### Screening films with (001) faces by electron affinity

The task is to find which of 14 films with (001) faces has an electron affinity of 0.897 eV, within 0.100 eV. The electron affinity is calculated for one candidate at a time with PBEsol in VASP. The table below lists the band gap of every candidate, as known from earlier calculations.

| candidate | crystal structure | film | band gap (eV) |
|---|---|---|---|
| Na4SnS4(001) | P-42_1c | 13.9 Å | 2.07 |
| ZnS(001) | P4_2/mnm | 3.8 Å | 3.30 |
| K2Na3Cl5(001) | – | 14 Å, K at the surface | 4.73 |
| Sr2PdO3(001) | – | 13 Å, Sr at the surface | 0.25 |
| Ta2ZnO6(001) | P4_2/mnm | 9.2 Å | 2.83 |
| Zr2N2O(001) | Pnma | 8.4 Å | 1.68 |
| HfO2(001) | rutile | 9.6 Å | 3.98 |
| NaH(001) | rock salt | 16.8 Å | 3.26 |
| MgGeO2(001) | Pnma | 15.1 Å | 1.52 |
| Na3PS4(001) | – | 14 Å, S at the surface | 2.39 |
| PbTe(001) | rock salt | 19.3 Å | 0.92 |
| Sc2SnO5(001) | – | 10 Å, O at the surface | 3.33 |
| ZrTiO4(001) | C2/m | 13.0 Å | 3.08 |
| TeO2(001) | P4_12_12 | 9.3 Å | 2.40 |

To choose the next candidate, the workflow relies on earlier results for films with (001) faces: in these, a larger band gap mostly comes with a smaller electron affinity.

The search begins with MgGeO2(001), whose electron affinity is 3.797 eV. The result is above the target. We move to a crystal with a larger band gap, K2Na3Cl5(001) at 4.73 eV, and obtain 0.803 eV. Its result is within the tolerance, so the search stops here with this crystal as the answer.